Screening films with (10-11) faces that contain oxygen for a chosen electron affinity

Among 10 films with (10-11) faces that contain oxygen, we look for an electron affinity of 5.470 eV within 0.100 eV. Candidates are run one after another, with PBEsol in the unnamed code.

Here is the band gap of each candidate, taken from earlier calculations.

| candidate | crystal structure | film | band gap (eV) |
|---|---|---|---|
| SrTa2O6(10-11) | P-31m | 10.4 Å | 4.3 |
| CdTiO3(10-11) | R-3 | 4.3 Å | 2.4 |
| MgGeO3(10-11) | R-3 | 4.1 Å | 2.8 |
| CaSnO3(10-11) | R-3 | 4.5 Å | 2.5 |
| KSbO3(10-11) | R-3 | 18.2 Å | 2.5 |
| Sc6TeO12(10-11) | R-3 | 11.8 Å | 2.8 |
| CoAs2O6(10-11) | P-31m | 9.1 Å | 0.3 |
| Ag6TeO6(10-11) | R-3 | 10.0 Å | 0.2 |
| ZnGeO3(10-11) | R-3 | 12.4 Å | 1.7 |
| In2O3(10-11) | R-3c | 9.1 Å | 1.0 |

Among films with (10-11) faces that contain oxygen, band gap and electron affinity mostly move in opposite directions: a larger band gap tends to mean a smaller electron affinity. This guides our choice.

The search begins with In2O3(10-11). The result is 5.591 eV. Too high. Next is CdTiO3(10-11), whose band gap is larger, at 2.4 eV. The result is 3.526 eV. Since the result is too low, the next candidate has a smaller band gap: ZnGeO3(10-11), at 1.7 eV, giving 5.409 eV. This crystal fits, and the search is done after three runs.